The electron affinity of films with (11-20) faces that contain nitrogen: picking a crystal that meets a target

The task: among 11 films with (11-20) faces that contain nitrogen, find one with an electron affinity of 3.120 eV, give or take 0.070 eV. Each candidate is calculated separately with PBE, using VASP. The table below lists the band gap of each candidate, known from earlier calculations.

| candidate | crystal structure | film | band gap (eV) |
|---|---|---|---|
| AlCuNCl(11-20) | P3m1 | 8.1 Å | 1.2 |
| ZnGeN2(11-20) | P3m1 | 6.4 Å | 0.4 |
| GdInN2(11-20) | R-3m | 3.5 Å | 0.3 |
| Al5Ga2N7(11-20) | – | 11 Å, Ga at the surface | 2.6 |
| AlB3N4(11-20) | P3m1 | 6.8 Å | 2.2 |
| Al3B3AsN5(11-20) | – | 9 Å, As at the surface | 1.5 |
| InN(11-20) | wurtzite | 7.2 Å | 0.5 |
| Al5P3N2(11-20) | R3m | 7.2 Å | 1.6 |
| AlGaPN(11-20) | P3m1 | 3.5 Å | 2.4 |
| In5As4N(11-20) | R3m | 4.2 Å | 1.4 |
| ZnSiN2(11-20) | R-3m | 7.1 Å | 0.2 |

For films with (11-20) faces that contain nitrogen, earlier results show the band gap and the electron affinity mostly moving in opposite directions, so a larger band gap suggests a smaller electron affinity. That guides our choice.

1. As a first try we take Al3B3AsN5(11-20). The calculated electron affinity is 3.645 eV.
2. Since the result exceeds the target, the next candidate has a larger band gap. This is AlB3N4(11-20) (2.2 eV), which gives 3.131 eV.

The result is close enough, so the search can stop here with this crystal.